This section determines which strain along [010] under uniaxial stress brings the volume per atom of Al3GaAs3P (Cm) to 22.782 Å³ within 0.010 Å³, using PBE in VASP. Calculations are available only at -0.8, 0, +0.8 and +1.6 %.

At 0 %, the starting point, the value is 22.877 Å³. It is known that stretching a crystal usually gives it more volume. Given a result that is too high, the search continued with −0.8 %, which gave 22.780 Å³. The result is close enough to 22.782 Å³ to lie within the tolerance, so the search stops here. By interpolation between the runs, the setting for exactly 22.782 Å³ is about −0.784 %.